Among 10 crystals that contain aluminium, we look for a band gap of 0.20 eV, to within 0.05 eV, running PBE+D3 in CP2K 2026.2 for one candidate after another. Relaxation of the structures had been done with PBEsol ahead of these runs.

The table below lists the mean atomic mass of each candidate, which is already known.

```
candidate      structure  mean atomic mass (u)
Al4GaIn3As2P6         Pm                 53.61
GaAlSb2            P-4m2                 85.06
Al3BN4             P-43m                 18.47
AlGa7P8            P-4m2                 47.68
AlGaSbAs             R3m                 73.35
AlGaIn2S6          P-6m2                 51.87
AlGaIn2S6             R3                 51.87
Al2GaInSb4          Amm2                 90.69
Al2SbP             P-4m2                 51.67
AlCu2Ag             P3m1                 65.49
```

For crystals that contain aluminium, a higher mean atomic mass has mostly gone with a smaller band gap in earlier results. The choice is guided by that.

First up: GaAlSb2, with a band gap of 0.70 eV.

Since the result exceeds the target, Al2GaInSb4 follows, with a higher mean atomic mass of 90.69 u, and yields 0.19 eV.

This crystal is the one sought, matching 0.20 eV. The search ends after two runs.